Among 11 indium-doped crystals, we look for one whose substitution energy comes to 4.3 eV, with a tolerance of 0.2 eV. We compute the substitution energy candidate by candidate, using PBEsol in VASP. The table below lists the distance to the site's neighbours for each candidate, taken from earlier calculations.

| candidate | crystal structure | defect | mean distance to neighbours (Å) |
|---|---|---|---|
| SnPb3S4 | Cmmm | In-doped, cell of 32 atoms | 2.92 |
| TiS2 | I4_1/amd | In-doped, cell of 24 atoms | 2.59 |
| Mg3Se2S | Imm2 | In-doped, cell of 30 atoms | 2.72 |
| SiC | P6_3mc | In-doped, +1% biaxial strain in the (0001) plane, cell of 32 atoms | 2.12 |
| NiSi3P4 | I-42m | In-doped, cell of 32 atoms | 2.47 |
| Sc5AlN6 | C2/m | In-doped, cell of 24 atoms | 2.28 |
| Cd3TeSeS | P3m1 | In-doped, cell of 36 atoms | 2.70 |
| Mo | bcc | In-doped, cell of 32 atoms | 2.80 |
| MgGePb2N4 | I-4 | In-doped, cell of 32 atoms | 2.16 |
| Ga6Sb5As | Pmm2 | In-doped, cell of 24 atoms | 2.78 |
| Ti2Ag | I4/mmm | In-doped, cell of 27 atoms | 2.92 |

Among indium-doped crystals, a larger distance to the site's neighbours mostly goes with a lower substitution energy, according to earlier results. This guides which candidate I pick next.

Our first calculation treats In-doped MgGePb2N4 and gives a substitution energy of 0.8 eV.

The value falls short of the target. We therefore try In-doped SiC, which has a smaller distance to the site's neighbours of 2.12 Å, and obtain 4.2 eV.

This matches 4.3 eV within the tolerance, so the search ends here after two runs.